## Locating the strain along [11-20] under uniaxial stress that gives GaSe (P-6m2) a chosen band gap

The aim is to find the strain along [11-20] under uniaxial stress at which the band gap of GaSe (P-6m2) reaches 1.668 eV, to within 0.005 eV. Calculations with HSE06@PBE in GPAW are used for this. Each structure had first been relaxed with PBE+D3(BJ). The available settings are limited to -3, -2, -1 and 0 %.

A first run at 0 % yields 1.495 eV.

The search began at one end of the range, where the value came out too low. Moving to the only side left, −2 % gives 1.667 eV.

That meets the target of 1.668 eV within the tolerance, and the search stops after two runs.